## Finding the biaxial strain in the (0001) plane at which TiSn3S8 (R-3m) reaches a target density

For TiSn3S8 (R-3m), we look for the biaxial strain in the (0001) plane that gives a density of 4.07 g/cm³ within 0.01 g/cm³. Each run is a calculation with PBEsol in GPAW. Calculations can be carried out only at the following settings: 0, +0.75, +1.5 and +2.25 %.

At 0 %, the calculation yields 4.12 g/cm³.

Because the current value is too high and stretching a crystal usually lowers its density, the setting is moved accordingly. The run at +0.75 % gives 4.08 g/cm³.

Since this is within the tolerance, the search is complete.